**A target minimum direct gap among crystals that contain arsenic**

This search looks for a minimum direct gap of 3.860 eV, within 0.080 eV, among 12 crystals that contain arsenic. Each candidate is calculated in turn with PBE in VASP 6.6.1.

Known values of the volume per atom, from earlier calculations, are listed for each candidate in the table.

```
candidate              volume per atom (Å³)
K2CuAs (Cmcm)                          28.8
Al2AsP (R3m)                           22.2
Ba2NaLiAs2 (P-62m)                     29.6
AlGa4As4P (Cm)                         23.1
Ba2TaAsO6 (Fm-3m)                      14.6
Al2GaSb2As (Pm)                        27.9
Al3GaAs2P2 (Pmm2)                      22.2
RbLaAl2As2 (Pm)                        33.5
SrAs2H4O8 (P-1)                        12.4
NaBeAs (half-Heusler)                  16.7
AlIn2As2P (Cm)                         26.3
Al3Ga3As5N (Pmm2)                      21.3
```

In earlier results for crystals that contain arsenic, a larger volume per atom usually accompanies a smaller minimum direct gap. Candidates are chosen with this in mind.

We start with RbLaAl2As2, which gives 0.267 eV. The result undershoots. A smaller volume per atom should help, so we take SrAs2H4O8 (12.4 Å³). It returns 3.844 eV. This crystal is therefore the one sought, and the search ends.